Using r2SCAN in VASP 6.6.1, we calculate the band gap of 15 crystals of three elements one at a time until one comes to 1.576 eV, within 0.100 eV. From earlier calculations, the candidates have these values of mean nearest-neighbour distance:

\begin{tabular}{lrr}
\hline
candidate & structure & mean nearest-neighbour distance (Å) \\
\hline
Pd8SiGe3 & Pmm2 & 2.5024 \\
NiRu2Mo & P-6m2 & 2.5912 \\
ZrPb2O6 & P-3m1 & 2.2362 \\
CaWS4 & I4\_1/a & 2.3255 \\
MgSiO3 & R3c & 1.8037 \\
TiAu7Pt & Imm2 & 2.7605 \\
ScPO4 & Cmmm & 1.7597 \\
ZrSeO & half-Heusler & 2.5839 \\
CsAgF3 & I4/mcm & 2.3246 \\
Ba2CuS3 & P-6 & 2.4827 \\
Al8Cu3Ag & C222 & 2.5307 \\
AlIn7N8 & P-42m & 2.0824 \\
Nb6InPt & Pm-3 & 2.6298 \\
Ta3NbO10 & P1 & 1.8873 \\
MgHfO3 & cubic perovskite & 2.1855 \\
\hline
\end{tabular}

The choice is guided by what earlier results show for crystals of three elements, namely that a larger mean nearest-neighbour distance mostly comes with a smaller band gap.

For the first candidate, Ba2CuS3, the calculation gives 0.000 eV.

Since this falls short, we choose a candidate with a smaller mean nearest-neighbour distance, namely MgHfO3 (2.1855 Å). Its result is 1.529 eV.

This is the crystal we were looking for, and the search ends here.